Among 13 crystals that contain titanium, the search is for a crystal with a mean nearest-neighbour distance of 2.64 Å, allowing 0.03 Å. Each candidate's mean nearest-neighbour distance is computed in turn with optB88-vdW in CP2K 2026.2. The table below gives the known mean atomic mass of every candidate.

| candidate | structure | mean atomic mass (u) |
|---|---|---|
| Ti3W2Si3 | P6_3/mcm | 74.44 |
| TiNbWSi6 | P2 | 54.79 |
| Ti2CO2 | I-4m2 | 27.95 |
| TiO2 | Pbcn | 26.62 |
| ZrTi3N4 | R-3m | 36.36 |
| TiWMo2S8 | Pmm2 | 56.67 |
| Ti3AuC | Pm-3m | 70.52 |
| Ti8Si5Ge3 | C2/m | 46.33 |
| TiCl4 | C2/c | 37.93 |
| Hf2TiSe6 | P-3m1 | 97.63 |
| TiNbAlC | P-6m2 | 44.94 |
| HfTiCN | P4/mmm | 63.09 |
| BaTiO3 | P6_3/mmc | 46.64 |

The choice of candidates is guided by a trend seen in earlier results for crystals that contain titanium, in which a higher mean atomic mass is mostly accompanied by a larger mean nearest-neighbour distance.

For Ti3AuC, the first crystal examined, the result is 2.26 Å.

The result falls short of the target, and the search turns to a higher mean atomic mass. The choice is Hf2TiSe6, at 97.63 u, which yields 2.65 Å.

With this value close to 2.64 Å, the search has found its crystal after two runs.